Our aim was to identify, among 8 films that contain iodine, a crystal with an ionisation energy of 6.59 eV to within 0.04 eV. Each candidate's ionisation energy was calculated in turn with HSE06@PBE in GPAW. We took the crystal structures as relaxed earlier with PBEsol.

Previous calculations provide the band gap for all candidates, which are summarised in the table that follows.

| candidate | crystal structure | film | band gap (eV) |
|---|---|---|---|
| CsRbSiI5Br(010) | Imm2 | 7.9 Å | 1.486 |
| Cd2PI(11-20) | R3m | 4.3 Å | 3.016 |
| LiI(110) | rock salt | 8.4 Å | 4.610 |
| BiSI(010) | Pnma | 8.3 Å | 2.772 |
| Ba3ICl5(10-10) | – | 14 Å, I at the surface | 4.610 |
| Na3Li2I5(110) | – | 11 Å, Li at the surface | 4.129 |
| KSr2AsI2(11-20) | P-6m2 | 4.5 Å | 1.819 |
| KIO3(010) | P2_1/m | 9.6 Å | 4.631 |

For films that contain iodine, previous results indicate that the ionisation energy tends to be higher where the band gap is larger, and the choice of the next candidate followed this trend.

The search opened with Ba3ICl5(10-10), which gave 7.07 eV. With the value above the target, we moved to Na3Li2I5(110), whose band gap of 4.129 eV is smaller, and found 6.57 eV. That matches the target of 6.59 eV, and the search was complete.